The question is which of 8 crystals that contain rubidium has a band gap of 2.047 eV, to within 0.300 eV. We answer it with WC calculations in Elk, one candidate at a time. All crystal structures are relaxed beforehand with PBE.

The following table gives the mean atomic mass of each candidate, available before the search.

```
candidate,structure,mean atomic mass (u)
Rb2TaCl6,Fm-3m,63
RbCaF3,cubic perovskite,37
Rb2S,antifluorite,68
RbAu,CsCl type,141
RbTaO3,Amm2,63
Rb2CaMgF6,Fm-3m,35
RbMgF3,cubic perovskite,33
Rb2MoCl6,Fm-3m,53
```

Earlier results for crystals that contain rubidium show that those with a higher mean atomic mass mostly have a smaller band gap, and this trend guides the choice among the candidates.

The search begins with RbMgF3, which yields 6.780 eV.

The value exceeds the target, and we choose Rb2S, whose mean atomic mass is higher at 68 u. It gives 1.964 eV.

We reach the target with Rb2S, at 1.964 eV, after two runs in total.